The aim here is to find the biaxial strain in the (110) plane at which the minimum direct gap of Al3GaIn2P6 (P-4m2) reaches 1.54 eV, within 0.01 eV. The calculations use PBEsol in the unnamed plane-wave code. The settings available for the runs were -3, -2, -1 and 0 %, and no others.

The search begins at −3 %, with a result of 1.30 eV. With the first run at an extreme setting and its value too low, every remaining setting lies on one side of it. Of these, we take −2 % next, and it gives 1.39 eV.

From the last two runs, a linear estimate gives about −0.3 %. We take the nearest available setting, 0 %, and obtain 1.54 eV. That is close enough to the target of 1.54 eV, and the search stops after three runs.